Which of these 13 crystals of two elements reaches a formation energy of -0.628 eV/atom, within 0.030 eV/atom? We find out by running BLYP in Quantum ESPRESSO 7.5 on one candidate after another.

We start from known values. Earlier calculations give the following volumes per atom:

```
candidate    structure  volume per atom (Å³)
TiB2            P6/mmm                   8.8
HfN          rock salt                  12.1
TiN          rock salt                   9.9
ZnO          rock salt                  10.5
ZrN          rock salt                  12.6
ZnO           wurtzite                  12.7
ZrB2            P6/mmm                  10.6
ScN          rock salt                  11.8
VB2             P6/mmm                   8.1
ZnO        zinc blende                  12.7
TiC          rock salt                  10.5
VN           rock salt                   9.1
ZnO           P4_2/mnm                  13.3
```

The choice is guided by earlier results for crystals of two elements, in which those with a larger volume per atom mostly have a lower formation energy. First up is TiC, with a formation energy of -0.965 eV/atom. Since the result is below the target, we pick VN, with a smaller volume per atom of 9.1 Å³. Result: -0.919 eV/atom. The value is too low. Going to a smaller volume per atom, the next candidate is VB2 at 8.1 Å³, giving -0.619 eV/atom. So this is the crystal we wanted, and the search ends here.